To find which of 11 crystals that contain lithium reaches a band gap of 0.52 eV within 0.10 eV, we ran PBEsol calculations in CP2K, one candidate at a time.

For each candidate, the mean atomic mass was known beforehand:

```
candidate     structure  mean atomic mass (u)
LiNbF3         P6_3/mmc                  31.4
LiPN2             I-42d                  16.5
LiVF3          P6_3/mmc                  23.0
LiSc          CsCl type                  25.9
KLiNb2O6            R32                  32.8
LiSb2              Cmcm                  83.5
KLiS             P4/nmm                  26.0
Li8PbO6             R-3                  23.9
LiCuS      half-Heusler                  34.2
LiTaF3         P6_3/mmc                  49.0
LiCuSn2           P-3m1                  77.0
```

Earlier results for crystals that contain lithium showed that those with a higher mean atomic mass mostly have a smaller band gap. This guided the choice of candidates.

1. First calculated was LiNbF3, with a band gap of 0.00 eV.
2. This was too low, so a crystal with a lower mean atomic mass came next: LiVF3, whose mean atomic mass is 23.0 u. It gave 0.46 eV.

This was the crystal we were looking for, so the search ended after two runs.